Task: pick out, from 8 crystals of space group P4/mmm that contain platinum, one with a net spin moment per atom of 1.61 μB (within 0.04 μB). The net spin moment per atom comes from PBE runs in FLEUR MaX-R8.1, one crystal per run. Structural relaxation was done first, with PBEsol, not with the method used for the values here. Below is the density of states near the Fermi level for each candidate. These values come from earlier calculations.

| candidate | DOS within 0.2 eV of the Fermi level (states/eV per atom) |
|---|---|
| Co2NiPt | 0.99 |
| Fe5CoNiPt | 0.97 |
| FePd6Pt | 1.12 |
| MnFePt6 | 0.80 |
| MnFeNi5Pt | 0.75 |
| Fe6CoPt | 0.62 |
| Mn5Co4Pt | 0.73 |
| Fe3Pt | 0.90 |

Earlier work on crystals of space group P4/mmm that contain platinum helps here. In those crystals, the net spin moment per atom mostly falls as the density of states near the Fermi level rises. So we pick candidates accordingly.

Our first choice is Fe5CoNiPt. The calculation gives 1.92 μB. Too high. The next candidate should have a higher density of states near the Fermi level. We take FePd6Pt (1.12 states/eV per atom), which gives 0.62 μB. A straight line through the last two results puts the target at a density of states near the Fermi level of about 1.01 states/eV per atom. Of the candidates left, Co2NiPt comes nearest, at 0.99 states/eV per atom, and it gave 1.17 μB. Consider where the search has led. The rule we followed, together with the results, puts the density of states near the Fermi level of the wanted crystal between 0.97 states/eV per atom and 0.99 states/eV per atom. We have no untried candidate in that range, so the search stops. Of all the results, that of Fe5CoNiPt came nearest, at 1.92 μB.